**Crystals that contain antimony: screening by volume per atom**

13 crystals that contain antimony. Looking for a volume per atom of 18.1 Å³ (within 0.5 Å³). One calculation per candidate, PBE+D3(BJ) in VASP.

Table of candidates with their known mean atomic mass:

```
candidate,structure,mean atomic mass (u)
MoSbF,P-6m2,79
Sb4Te5S,Pm,116
NbSbI4Cl4,Imm2,86
NaSbBr2Cl2,Pm,63
BiSb3Se6,Cm,105
TaSbBr8,P2/m,94
CuSbCl2F2,P4mm,49
Sb8TeSe4S7,Pm,82
HgSbS3,P-1,84
Ga2SbAs,P4mm,84
ScTaSb2Cl2,P2/m,90
AlB6Sb7,Fmm2,67
AlB2Sb3,P-6m2,69
```

Earlier results on crystals that contain antimony: mean atomic mass and volume per atom mostly rise together. A higher mean atomic mass usually means a larger volume per atom. This guides which candidate to try.

Began with NaSbBr2Cl2, which gives 29.5 Å³. Too high. Next comes CuSbCl2F2, whose mean atomic mass is lower at 49 u. Its result is 17.8 Å³. This crystal is the one we wanted. Search done after two runs.